# Which strain along [100] under uniaxial stress brings Ba2ScTaO6 (Pmm2) to the wanted transverse strain?

At which strain along [100] under uniaxial stress does the transverse strain of Ba2ScTaO6 (Pmm2) come to 0.4 %, within 0.1 %? We run MACE-MPA-0 calculations in MACE to find out. We restrict the search to -3, -1.5, +1.5 and +3 %, since the setup allows runs at these settings only.

The first run, at -3 %, gives 0.9 %.

The last run leaves the value too high. It is known that a crystal that is stretched in one direction usually shrinks across it. Accordingly, the next run takes -1.5 %, giving 0.4 %. The result matches 0.4 % within the tolerance, and the search stops after two runs.